Which of 11 crystals that contain oxygen has an electronic permittivity of 4.0, within 0.1? We calculate the electronic permittivity for one candidate at a time. Each run uses r2SCAN in the unnamed plane-wave code. Earlier calculations give the minimum direct gap of every candidate. These values are listed below.

```
candidate  structure  minimum direct gap (eV)
Sc2Si2O7      P2_1/m                     5.14
HfSi3O8         C222                     5.66
Ca2TaAlO6      Fm-3m                     4.15
BSbO4       I4_1/amd                     2.43
TiGeO4          Cmmm                     1.71
SrBi2O6        P-31m                     2.01
TaBO4       I4_1/amd                     4.07
ThO2            Pnma                     4.02
CdTiO3           R3c                     3.08
CaSb2O6        P-31m                     4.01
YAl2InO6          Cm                     3.45
```

Earlier results for crystals that contain oxygen show a trend. Those with a larger minimum direct gap mostly have a lower electronic permittivity. We use this to choose the next candidate.

The first candidate is TiGeO4. Its electronic permittivity comes out as 5.4. We are above the target. Next is ThO2, with a larger minimum direct gap of 4.02 eV. Its result is 5.0. Too high. We move to a larger minimum direct gap and choose HfSi3O8 (5.66 eV). The result is 3.4. A linear estimate from the last two results points to a minimum direct gap near 5.04 eV. The closest remaining candidate is Sc2Si2O7 (5.14 eV). The result is 3.5. This is too low. So we pick a crystal with a smaller minimum direct gap: Ca2TaAlO6, with 4.15 eV. It gives 4.0. With 4.0, Ca2TaAlO6 hits the target. The search ends after five runs.